The task is to find the share of In replaced by Al that brings the volume per atom of InN (zinc blende) to 10.67 Å³, within 0.30 Å³. Each run uses PET-OMat-S in UPET. Runs are possible at 0, 25, 50, 75 and 100 % only.

At 0 %, the first calculation gives 16.10 Å³. The first result, from a setting at the end of the range, lies above the target. The remaining settings all lie on one side, and the search picks 50 % from them. This run returns 13.12 Å³.

A straight line through the last two runs reaches the target at about 91 %. The nearest available setting is 100 %, and it gives 10.66 Å³. The value falls within the tolerance of the target, which ends the search.